At which biaxial strain in the (010) plane does the mean nearest-neighbour distance of NbW2MoSe8 (Imm2) come to 2.551 Å, within 0.001 Å? I settle this with PBE+D3(BJ) calculations in VASP 6.6.1. My calculations are restricted to the settings 0, +0.75, +1.5 and +2.25 %, so I cannot evaluate any value in between.

I begin with a run at 0 % and obtain 2.542 Å. The last run left the value too low. Given that stretching a crystal usually moves its atoms apart, the next setting should be +0.75 %. With it I get 2.546 Å. Drawing a straight line through the last two runs puts the target at roughly +1.69 %. I take +1.5 %, the nearest available, and get 2.551 Å. This is close enough to 2.551 Å, so no further run is needed.